Finding the share of Sn replaced by Ge at which Si3Sn (P3m1) reaches a given shear modulus

The question is at which share of Sn replaced by Ge the shear modulus of Si3Sn (P3m1) reaches 54.97 GPa, within 0.90 GPa. I answered it with PBEsol calculations in the unnamed plane-wave code. Settings other than 0, 33.3, 66.7 and 100 % cannot be run.

Starting at 0 % gives 41.16 GPa. With the first run at the limit of the range giving a value that was too low, every remaining setting lies on one side of it. Next in line was 33.3 %, which gave 46.80 GPa. Drawing a straight line through the last two results puts the target near 82 %. I ran the nearest setting, 66.7 %, and got 54.58 GPa. This lies within the tolerance of the target, which ends the search.